The aim here is to find the strain along [001] under uniaxial stress at which the minimum direct gap of LiF (rock salt) reaches 9.03 eV within 0.01 eV, using PBEsol calculations in VASP. Runs are available at 0, +0.5, +1 and +1.5 % and at no other settings, which means the setting in question can only be one of these.

The initial run is made at 0 % and gives 9.09 eV. With the first run placed at an extreme setting and its result too high, the remaining choices all lay on one side of it. The search therefore continued with +1 %, and the result there was 9.02 eV. That is close enough to 9.03 eV to fall within the tolerance, and no further runs were needed. Interpolated between the runs, the setting for exactly 9.03 eV comes to about +0.857 %.